### Screening of films that contain carbon for a specified ionisation energy

To find which of 13 films that contain carbon reaches an ionisation energy of 5.8 eV to within 0.2 eV, candidates were calculated in turn using PBE as implemented in GPAW.

The band gap of each candidate is known from earlier calculations and is listed in the following table.

\begin{tabular}{lrrr}
\hline
candidate & crystal structure & film & band gap (eV) \\
\hline
SnC(11-20) & wurtzite & 3.6 Å, H-capped & 3.65 \\
Si3GeSnC3(11-20) & P3m1 & 6.8 Å & 0.44 \\
SiGe2C(11-20) & P3m1 & 7.2 Å & 0.21 \\
SiC2(11-20) & P3m1 & 5.9 Å & 0.39 \\
Ag2CO3(001) & P2\_1/m & 5.0 Å & 1.50 \\
CO2(100) & P4\_12\_12 & 8.2 Å & 5.08 \\
SnCO4(100) & I-4 & 9.7 Å & 2.04 \\
HfSiC2(11-20) & P3m1 & 6.7 Å & 0.99 \\
Si3Ge4Sn2C(010) & Cm & 3.9 Å & 0.66 \\
GeSn2C(11-20) & R3m & 4.0 Å & 0.50 \\
SiC(110) & zinc blende & 10.9 Å, H-capped & 1.81 \\
HfTi2Si3C6(010) & Cm & 9.7 Å & 0.67 \\
Si3Ge3Sn2C2(010) & Cm & 3.8 Å & 0.80 \\
\hline
\end{tabular}

Among films that contain carbon, a larger band gap has in earlier results mostly gone with a higher ionisation energy, which served as a guide in choosing the next candidate. The first candidate is HfTi2Si3C6(010), whose ionisation energy comes out as 4.3 eV. The result lies below the target, and the search moves to a larger band gap. For SnCO4(100) (2.04 eV) the calculation yields 8.3 eV. According to a linear estimate, the target corresponds to a band gap of about 1.18 eV. The candidate closest to this among those left is HfSiC2(11-20) (0.99 eV), with a result of 3.8 eV. A linear estimate from the two latest results places the target near a band gap of 1.46 eV. The nearest remaining crystal is Ag2CO3(001) (1.50 eV), which yields 5.8 eV. Ag2CO3(001) meets the target with 5.8 eV, after four runs.